## Finding the pressure that gives Si2CO6 (C222) a set minimum direct gap

GPAW 26.7.0 calculations with PBEsol guide the search. The target is a minimum direct gap of 6.06 eV for Si2CO6 (C222), within 0.01 eV. We vary the pressure. We restrict the search to the settings we can compute, which are 0, 2.5, 5 and 7.5 GPa.

At 7.5 GPa the calculation gives 6.16 eV. The first run used a setting at one end of the range and gave a value that is too high. Only settings on one side remain. The next run therefore uses 2.5 GPa, which gives 6.11 eV. We are closer but not there. So we continue to 0 GPa and get 6.06 eV. This is close enough. We end the search here.